# Crystals that contain gallium screened by mean nearest-neighbour distance

Among 12 crystals that contain gallium, one is sought whose mean nearest-neighbour distance lies within 0.030 Å of 2.004 Å. Each candidate is calculated in turn with PBEsol in Quantum ESPRESSO 7.5. The mean atomic mass of each candidate is already known and is listed below.

| candidate | structure | mean atomic mass (u) |
|---|---|---|
| CsGaSeO | Pmm2 | 74.4 |
| TaGaP | P-62m | 93.9 |
| AlGaO3 | R-3 | 28.9 |
| ScGaN2 | Pna2_1 | 35.7 |
| Ga2CoRu | P4/mmm | 74.9 |
| GaCo3N | Pm-3m | 52.1 |
| Y4Sc2GaInN8 | Cm | 46.4 |
| LaGa3Cu | I4mm | 82.3 |
| GaAgO2 | R3m | 52.4 |
| AlGa6Sb3As4 | R3m | 79.3 |
| ZrHf3Ga2 | Fmm2 | 127.7 |
| Ga3Pt | Pm-3n | 101.1 |

Earlier work on crystals that contain gallium shows that a higher mean atomic mass is mostly found together with a larger mean nearest-neighbour distance, and this is used to direct the search.

1. Candidate 1: TaGaP. Result: 2.583 Å.
2. Above target. Next: ScGaN2, lower mean atomic mass (35.7 u). Result: 1.979 Å.

That identifies the crystal in question, and the search stops here.